A search over the biaxial strain in the (001) plane for a given strain normal to the plane of ZrHfO4 (P-4m2)

The exercise asked at which biaxial strain in the (001) plane the strain normal to the plane of ZrHfO4 (P-4m2) reached -0.3 %, within 0.1 %. Calculations with LDA in VASP were used to answer it. Runs could be carried out only at -1.5, -0.75, +0.75 and +1.5 %, so the search was restricted to these settings.

The search started with a run at +1.5 %, which gave -0.6 %. At this stage the value was too low. It is known that a crystal that is stretched in a plane usually gets thinner across it. The search therefore continued with +0.75 %, and the result was -0.3 %. With the result inside the tolerance around the target of -0.3 %, the search finished after two runs.